Among 11 crystals of four elements, we look for a crystal whose maximum zone-centre phonon frequency without LO shift equals 435.25 cm⁻¹ within 20.00 cm⁻¹. Each candidate is calculated in turn with SevenNet-0 in SevenNet 0.13.0.

For each candidate, the mean nearest-neighbour distance is known from earlier calculations and appears in the table below.

```
candidate   structure  mean nearest-neighbour distance (Å)
CaLa2Cu2O6     I4/mmm                                2.119
LaHfFe4Si4       C2/m                                2.387
LuPb2AsSe6     P4/mmm                                2.750
Al2Cd3SiO8         Cm                                1.925
La2MnCoSi2      P-4m2                                2.590
NbWMoO9          P4mm                                1.879
Li2ZnSnS4         I-4                                2.393
LuScTa2O8          P2                                1.977
Sc2Al3BN6          Cm                                1.817
YScGa2O6        P-3m1                                2.006
ScTiAl2O6          R3                                1.926
```

We rely on earlier results for crystals of four elements, in which a larger mean nearest-neighbour distance mostly accompanies a lower maximum zone-centre phonon frequency without LO shift, to select among the candidates.

The first candidate, CaLa2Cu2O6, gives 599.05 cm⁻¹. This is too high, so we turn to a crystal with a larger mean nearest-neighbour distance: LaHfFe4Si4, with 2.387 Å, gives 429.66 cm⁻¹. This crystal is the one sought, and the search ends.